# Search among crystals that contain tin for a specified mean nearest-neighbour distance

To find which of 14 crystals that contain tin reaches a mean nearest-neighbour distance of 1.813 Å (within 0.040 Å), candidates were run one by one with MACE-MPA-0+D3(BJ) in MACE 0.3.16. Known values of mean atomic mass for all candidates are given in the following table.

| candidate | structure | mean atomic mass (u) |
|---|---|---|
| Sr6GeSnO2 | Pmma | 74.91 |
| Ti2SnPb3O9 | Cm | 65.34 |
| Si3SnC4 | P-43m | 31.38 |
| ZrSn2S6 | C2/m | 57.89 |
| TiSn3Se8 | P-3m1 | 86.31 |
| SnSeS | I2_12_12_1 | 76.58 |
| CaSn3S4 | Pm-3m | 65.56 |
| SrCaHfSnO6 | F-43m | 52.09 |
| ZrSnO4 | Pmm2 | 45.66 |
| Sn4SeS7 | P3m1 | 64.85 |
| Si2SnCO8 | P3 | 26.24 |
| SnSiO4 | P-42_1m | 35.13 |
| ZnSnO3 | Amm2 | 46.42 |
| SnS2 | P4_2/nmc | 60.94 |

Within crystals that contain tin, the mean atomic mass and the mean nearest-neighbour distance have tended to rise together: those with a higher mean atomic mass mostly have a larger mean nearest-neighbour distance. This informs the choice.

1. Run 1: SnSeS, with 2.471 Å.
2. Next, ZnSnO3, picked for its lower mean atomic mass of 46.42 u because the last value was too high. It returns 1.986 Å.
3. Linear estimate from the last two results: a mean atomic mass of about 35.66 u. The closest candidate left is SnSiO4, at 35.13 u, which yields 1.834 Å.

This is the crystal the search was looking for, so it ends here.